The aim is to find the share of Ga replaced by Al at which GaInN2 (Cm) has a band gap of 1.614 eV, within 0.040 eV. Each run is an HSE06@PBE calculation in GPAW. All calculations start from structures previously relaxed with PBE. The available settings are 0, 33.3, 66.7 and 100 %, and runs at any other setting are not possible.

Run 1, at 66.7 %: 1.912 eV. Too high. To find the direction, a second run follows at 100 %, giving 2.169 eV. A straight line through the last two runs reaches the target at about 28 %. The nearest available setting is 33.3 %, which gives 1.615 eV. This meets the target: 33.3 % gives 1.615 eV.